## The pressure that gives Al4GaBN6 (Cm) a chosen band gap

At which pressure does the band gap of Al4GaBN6 (Cm) reach 5.005 eV? A deviation of 0.020 eV is allowed. The runs use HSE06@PBE in GPAW. Before these calculations, the structures were relaxed. The method for that step was PBE. The settings at which a calculation may be performed are restricted to 0, 3, 6 and 9 GPa.

The search begins at 0 GPa. There the value is 4.762 eV. The first value was too low. It came from a setting at the end of the range. Every other setting lies on the same side. We try 3 GPa and get 4.872 eV. Draw a straight line through the last two results. It meets the target near 6.6 GPa. The closest setting is 6 GPa, which gives 4.971 eV. The value moved toward the target. It did not reach it. A run at 9 GPa, further in the same direction, gives 5.062 eV. The search ends without a match. 6 GPa and 9 GPa are neighbouring settings. Their results bracket 5.005 eV. Both miss the tolerance. 6 GPa comes closest, with 4.971 eV. Linear interpolation puts the target at about 7.1 GPa.